Screening crystals of space group Imma for a given density

The aim is to find, among 10 crystals of space group Imma, one whose density equals 4.6 g/cm³ within 0.1 g/cm³. Candidates are calculated one at a time with PBE, using Quantum ESPRESSO.

The table below gives the known mean atomic mass for every candidate.

\begin{tabular}{lr}
\hline
candidate & mean atomic mass (u) \\
\hline
ScZnGaO4 & 34.9 \\
La2HfTiO7 & 56.0 \\
TiMoN & 52.6 \\
LiCuPt & 88.5 \\
MgF2 & 20.8 \\
SrSnO3 & 50.9 \\
YAlO3 & 32.8 \\
SrTiO3 & 36.7 \\
Li2NbMnO4 & 28.2 \\
YZnPb & 120.5 \\
\hline
\end{tabular}

The choice of candidates follows a trend from earlier results for crystals of space group Imma: a higher mean atomic mass mostly comes with a higher density.

1. The first candidate is TiMoN, with a calculated density of 7.2 g/cm³.
2. Being above the target, the result calls for a lower mean atomic mass. The next candidate, MgF2 at 20.8 u, gives 1.8 g/cm³.
3. The linear estimate from the last two results places the target near a mean atomic mass of 37.3 u. The closest remaining candidate is SrTiO3, at 36.7 u, which yields 5.0 g/cm³.
4. Linear estimation from the last two results points to a mean atomic mass of about 34.7 u. We take ScZnGaO4, whose mean atomic mass of 34.9 u is the closest available, and obtain 5.0 g/cm³.
5. This is above the target, so a crystal with a lower mean atomic mass is next: Li2NbMnO4, with 28.2 u. It gives 4.6 g/cm³.

This crystal meets the target, and no further candidates are examined.